This entry determines, by calculations with SevenNet-l3i5 in SevenNet 0.13.0, the biaxial strain in the (001) plane that brings the volume per atom of Fe (bcc) to 11.667 Å³ within 0.020 Å³. Results can be obtained at -3, -1.5, 0, +1.5 and +3 % and at no other setting.

At 0 %, the starting point, the result is 11.483 Å³. The last value was too low, and stretching a crystal usually gives it more volume. Accordingly, +1.5 % is tried next and yields 11.599 Å³. The straight line through the two most recent results meets the target at about +2.4 %. The nearest possible setting is +3 %, and it gives 11.718 Å³. Between the adjacent settings +1.5 % and +3 % the result passes through the target of 11.667 Å³, but neither value is within the tolerance. The best available is +3 %, at 11.718 Å³. By linear interpolation the target would be reached at about +2.4 %.

The complete sequence of runs is tabulated below.

| strain (%) | volume per atom (Å³) |
|---|---|
| 0 | 11.483 |
| 1.5 | 11.599 |
| 3 | 11.718 |